The question was at which biaxial strain in the (001) plane the density of states near the Fermi level of LaRuSi (P4/nmm) reached 0.732 states/eV per atom, within 0.003 states/eV per atom. I answered it with calculations using PBEsol in VASP. Runs were possible at -4.5, -3, -1.5 and 0 % and at no other settings.

The first run, at 0 %, gave 0.723 states/eV per atom. The result from the first run, made at an end setting, was too low. Because no setting existed past that end, the search could only continue in one direction, and -1.5 % gave 0.739 states/eV per atom. Neither -1.5 % nor 0 % gave a result within the tolerance, although these two neighbouring settings straddled 0.732 states/eV per atom. Interpolating linearly between them gave about -0.8 %. Of the two, -1.5 % came closest with 0.739 states/eV per atom.